Target mean nearest-neighbour distance for CaGeH2O4 (I-42d): a search over pressure

This workflow looks for the pressure that brings the mean nearest-neighbour distance of CaGeH2O4 (I-42d) to 1.418 Å, allowing a deviation of 0.001 Å, and answers the question with LDA calculations in VASP. No runs can be made between the listed settings, which are 0, 3, 6 and 9 GPa.

Starting at 9 GPa, the workflow obtains 1.405 Å. It is known that pressure usually brings the atoms closer together. With the value so far too low, the workflow continues on the side this indicates and calculates 6 GPa, which yields 1.411 Å. A linear estimate based on the last two runs gives about 2.5 GPa, and the run at the nearest available setting, 3 GPa, results in 1.418 Å. This meets the target within the allowed tolerance, and the search ends with three runs in total.